## Target band gap for GaInP2 (P3m1) and the biaxial strain in the (0001) plane that yields it

Question: at which biaxial strain in the (0001) plane does the band gap of GaInP2 (P3m1) reach 0.58 eV, within 0.01 eV? Calculations with PBE in VASP 6.6.1 answer it. Runs are available only at -1.6, -0.8, 0, +0.8 and +1.6 %.

Starting at −0.8 % gives 0.54 eV.

The result is too low. One point does not give a direction. So the next run is at +0.8 %, giving 0.44 eV.

A linear estimate from the last two runs puts the target at about −1.44 %. The next run is at −1.6 %, the nearest setting. Result: 0.58 eV.

This meets the target of 0.58 eV. No further runs.